# Searching crystals that contain manganese for a chosen volume per atom

Here the question is which of 8 crystals that contain manganese reaches a volume per atom of 21.234 Å³, within 0.400 Å³. We answer it by calculating one candidate after another with SevenNet-l3i5 in SevenNet.

We already know the mean atomic mass of every candidate and list it below.

| candidate | mean atomic mass (u) |
|---|---|
| MnCoSn2O6 (R3) | 45 |
| Mn2ZnCdTe4 (R3m) | 100 |
| MnCoNiGe (F-43m) | 61 |
| MnPd (CsCl type) | 81 |
| NbMnGaCo (F-43m) | 69 |
| MnNi6Pt (P4/mmm) | 75 |
| TiMnO3 (R-3) | 30 |
| ScMnO3 (P6_3/mmc) | 30 |

The choice follows a trend from earlier results for crystals that contain manganese: those with a higher mean atomic mass mostly have a larger volume per atom.

1. A calculation for Mn2ZnCdTe4, the first candidate, yields 32.459 Å³.
2. That is too high, so the next candidate has a lower mean atomic mass: MnCoNiGe, at 61 u. It gives 11.924 Å³.
3. A linear estimate calls for a mean atomic mass of about 79 u. The nearest candidate still untried is MnPd, at 81 u, and its result is 15.296 Å³.

The search finds no crystal that meets the target. Its rule and the data collected so far limit the mean atomic mass of the wanted crystal to the range from 81 u to 100 u, but the list of untried candidates contains none in that range. MnPd gives the nearest value, 15.296 Å³.